**How we set the volume per atom of YScO3 (R3c) by changing the strain along [0001] under uniaxial stress**

We wanted to find the strain along [0001] under uniaxial stress at which YScO3 (R3c) had a volume per atom of 12.514 Å³, give or take 0.008 Å³. For that we ran PBEsol in Quantum ESPRESSO. Only the settings -2.25, -1.5, -0.75 and 0 % are admissible for the calculations.

We opened with a run at 0 %. It returned 12.626 Å³. Since stretching a crystal usually gives it more volume, and our value was too high, we went to −0.75 % next. It came out at 12.571 Å³. From the last two runs, a linear estimate gave about −1.53 %. We could not run exactly there, so we took −1.5 % and got 12.515 Å³. That landed within the tolerance, which ended the search.